Search for a target work function among films that contain zinc

This search aims to identify, among 11 films that contain zinc, one whose work function equals 3.6 eV within 0.1 eV. The work function of each candidate is computed individually with PBEsol in VASP. Earlier calculations provide the mean nearest-neighbour distance for every candidate. These values are given in the following table.

```
candidate       crystal structure                     film  mean nearest-neighbour distance (Å)
ZnFeNi2(110)                 Pmmm                    4.1 Å                                2.357
LiZn3(0001)              P6_3/mmc                    8.6 Å                                2.665
ZnNi(110)                  P4/mmm                    7.5 Å                                2.447
ZnPtAs2(11-20)                R3m                    8.0 Å                                2.491
ZnGeN2(10-10)                R-3m                    5.1 Å                                1.917
NaZnSb(100)                     –  11 Å, Na at the surface                                2.822
ZnAlPt6(111)                    –   9 Å, Al at the surface                                2.694
ZrHfZn(110)                  I4mm                   11.4 Å                                2.819
Zn2Al3(001)                  Immm                   21.2 Å                                2.765
ZnCuSe2(11-20)                R3m                    7.8 Å                                2.329
VZn3(111)              Cu3Au type                    6.5 Å                                2.618
```

Earlier results for films that contain zinc show that those with a larger mean nearest-neighbour distance mostly have a smaller work function. This guides the choice of candidates.

The first candidate is LiZn3(0001), with a calculated work function of 4.2 eV.

Because the result lies above the target, the choice falls on a crystal with a larger mean nearest-neighbour distance, namely NaZnSb(100) (2.822 Å). The calculated value is 3.6 eV.

With this result inside the tolerance, the search identifies this crystal as the one sought.